This search asks which of 11 crystals of space group Fm-3m that contain oxygen has an elastic constant C11 of 267.5 GPa, within 6.0 GPa. We calculate the elastic constant C11 with MACE-MPA-0 in MACE, one candidate at a time.

The table below shows the formation energy of each candidate, as found in earlier calculations.

```
candidate  formation energy (eV/atom)
K2TaNbO6                        −2.71
CaGe2PbO6                       −1.87
K2TaBiO6                        −2.03
KLaTi2O6                        −3.15
TaAlPb2O6                       −2.36
KLaZr2O6                        −3.19
CsLaTa2O6                       −2.73
Rb2TaNbO6                       −2.61
Na2TaNbO6                       −2.68
BaSrPb2O6                       −1.80
Sr2SbPO6                        −2.22
```

Among crystals of space group Fm-3m that contain oxygen, a higher formation energy mostly goes with a lower elastic constant C11, according to earlier results. The search uses this to pick candidates. The search begins with KLaTi2O6, which gives 329.0 GPa. That is too high, so the next candidate has a higher formation energy: K2TaNbO6, at −2.71 eV/atom. It gives 356.8 GPa. The rule of thumb fails for K2TaNbO6, whose result moves away from the target. Other factors besides the formation energy matter. To bring the value down, the next candidate is K2TaBiO6, with a higher formation energy of −2.03 eV/atom. It gives 269.2 GPa. This is the crystal the search looks for, so the search stops.